# Selecting from films with (11-20) faces by surface energy

The goal is a surface energy of 0.904 J/m², within 0.060 J/m². We test 11 films with (11-20) faces one by one, using PBEsol in VASP 6.6.1.

For each candidate, the mean nearest-neighbour distance is known from earlier calculations. The values are as follows.

```
candidate,crystal structure,film,mean nearest-neighbour distance (Å)
FeTe(11-20),NiAs type,4.0 Å,2.5096
TaMoC2(11-20),P-6m2,4.4 Å,2.0778
SrAl2InSb(11-20),P3m1,4.5 Å,2.8249
TaGe2Sb(11-20),R3m,5.5 Å,2.6336
Zn2TeS(11-20),P3m1,4.0 Å,2.3244
Pb5Te2S3(11-20),R-3m,6.5 Å,2.8536
MgBC(11-20),P-6m2,8.5 Å,1.8625
LiYS2(11-20),R-3m,7.7 Å,2.4831
Hg5Se4S(11-20),R3m,8.6 Å,2.5634
GeSb2Se4(11-20),R-3m,3.8 Å,2.5099
NbMoAs2(11-20),P-6m2,6.3 Å,2.4401
```

For films with (11-20) faces, mean nearest-neighbour distance and surface energy mostly move in opposite directions in earlier results. A larger mean nearest-neighbour distance therefore suggests a lower surface energy.

We start with NbMoAs2(11-20). It gives 1.213 J/m².

Too high, so a crystal with a larger mean nearest-neighbour distance is tried: GeSb2Se4(11-20), at 2.5099 Å, which gives 0.065 J/m².

A linear estimate from the last two results points to a mean nearest-neighbour distance near 2.4589 Å. The closest remaining candidate is LiYS2(11-20) (2.4831 Å). Its result is 0.934 J/m².

The result is close enough to 0.904 J/m², so this is the crystal looked for.